Searching among crystals that contain silicon for a chosen effective hole mass

Here we search among 10 crystals that contain silicon for a crystal with an effective hole mass of 1.45 mₑ, give or take 0.06 mₑ. Each candidate is calculated separately with PBEsol in CP2K. The table below lists the band gap of all candidates, taken from calculations done earlier.

| candidate | band gap (eV) |
|---|---|
| Hf5SiN8 (I-4) | 1.8 |
| MgSiS3 (R-3) | 1.5 |
| Si3GeO8 (C2/m) | 3.3 |
| Si2GeSnO8 (C2) | 3.1 |
| TiSi2GeO8 (P-1) | 1.6 |
| ZrSiC2 (R3m) | 0.9 |
| ZrSi5N8 (Pm) | 2.5 |
| HfSiO4 (P-3m1) | 4.2 |
| HfTiSi2S8 (I-4m2) | 0.8 |
| Zr2TiSiO8 (Cmm2) | 2.2 |

Earlier results for crystals that contain silicon show that those with a larger band gap mostly have a larger effective hole mass as well, and we can use this to guide our choice.

For Zr2TiSiO8, the first candidate, the result is 2.31 mₑ. To bring the value down toward the target, we pick a crystal with a smaller band gap, namely HfTiSi2S8 with 0.8 eV. It yields 0.95 mₑ. Estimate by straight line: band gap ≈ 1.3 eV. Next MgSiS3 (1.5 eV): 0.66 mₑ. With MgSiS3, the value went the wrong way, so the band gap cannot be the only thing that counts. The search goes on. Since the result is too low, the next candidate should have a larger band gap. Hf5SiN8, at 1.8 eV, gives 1.42 mₑ. So this is the crystal we were looking for, with a result close enough to 1.45 mₑ. The search took four runs.